Runs with PBEsol+D3 in SIESTA search for the strain along the line at right angles to a shortest lattice vector under uniaxial stress that brings the electron affinity of Sb2S2O (single layer) to 3.472 eV, within 0.006 eV. The available settings are 0, +1.2, +2.4 and +4.8 %, and nothing in between can be run.

Run one: 0 %, giving 3.519 eV. Already at an end of the range, the first run gave a value that is too high. That leaves settings on one side only. Next is +1.2 %, which gives 3.490 eV. From the last two runs, a linear estimate gives roughly +1.9 %. +2.4 % is the nearest setting on offer, and it yields 3.462 eV. No setting hits the target. +1.2 % and +2.4 % are neighbours, and 3.472 eV lies between their results, but neither result is within the tolerance. Closest is +2.4 %, with 3.462 eV. A straight line between the two reaches 3.472 eV at about +2.0 %.